## Setting the lattice parameter c of RbAgI2 (P-3m1) by adjusting the pressure

Which pressure brings the lattice parameter c of RbAgI2 (P-3m1) to 7.918 Å, within 0.010 Å? WC calculations in SIESTA give the answer. We can run at 0, 1, 2, 3 and 4 GPa only.

At 0 GPa, the first run gives 7.991 Å.
Pressure usually shortens the lattice parameters. With the current value too high, the next setting is 1 GPa, which yields 7.923 Å.
With this result inside the tolerance, the search is complete.